# Screening crystals that contain calcium for a target minimum direct gap

One candidate at a time, the minimum direct gap is calculated with PBEsol in GPAW until one of 9 crystals that contain calcium gives 3.339 eV within 0.100 eV. Known in advance for all candidates: the mean atomic mass.

| candidate | structure | mean atomic mass (u) |
|---|---|---|
| CaH2 | Pnma | 14.03 |
| Ca2ZnH6 | I4/mmm | 16.84 |
| Ca3NF3 | Pm-3m | 27.32 |
| CaSO4 | F-43m | 22.69 |
| CaHgF4 | Cmmm | 52.78 |
| BaCa2As2 | Cmc2_1 | 73.47 |
| Ca8Bi3SbO2 | Amm2 | 78.67 |
| CaLiSb | P4/nmm | 56.26 |
| SrCaZr2O6 | Fm-3m | 40.61 |

Among crystals that contain calcium, those with a higher mean atomic mass have mostly had a smaller minimum direct gap in earlier results. The choice follows this trend.

1. Run 1: Ca8Bi3SbO2. Result 1.081 eV.
2. Since the value is below the target, SrCaZr2O6 follows, with its lower mean atomic mass of 40.61 u. It gives 3.289 eV.

The target was 3.339 eV, and this crystal meets it. Search stopped after two runs.